### Adjusting the distance to the site's neighbours of Al7Ni (I4/mmm) by varying the share of Al replaced by Ga

The aim of this experiment is to find the share of Al replaced by Ga at which Al7Ni (I4/mmm) has a distance to the site's neighbours of 2.8696 Å, with a tolerance of 0.0002 Å. The runs use MACE-MPA-0 in MACE 0.3.16. Within this protocol, a run can be made at each of 0, 3.57, 7.14 and 14.29 %, and at no setting outside this list.

Starting at 14.29 %, the result is 2.8761 Å.

The value obtained at the extreme setting used first is too high. This leaves only the settings on one side to be examined, beginning with 7.14 %, for which the calculation gives 2.8697 Å. This value satisfies the tolerance, so the protocol stops at this point.